Finding the share of Al replaced by Ga that sets the mean nearest-neighbour distance of Al3InO6 (R3)

Question: at which share of Al replaced by Ga does the mean nearest-neighbour distance of Al3InO6 (R3) reach 1.929 Å, within 0.005 Å? We answer this with PBE calculations in VASP. The list of possible settings is fixed: 0, 33.3, 66.7 and 100 %. Runs at other settings are not possible.

At 100 %, the first calculation gives 1.978 Å.

The opening run used one end of the settings. Its value is above what we want. Only the settings on one side can help now. With 66.7 %, the result is 1.956 Å.

From a linear estimate, the target lies at about 26 %. We pick 33.3 %, the nearest available setting, and get 1.939 Å.

A straight line through the last two points hits the target near 14 %. Running at 0 %, the closest setting, gives 1.912 Å.

No setting reaches the target of 1.929 Å. The results for 0 % and 33.3 % lie on either side of it. Neither is within the tolerance. The closest is 33.3 %, with 1.939 Å. A straight line between the two results reaches the target at about 21 %.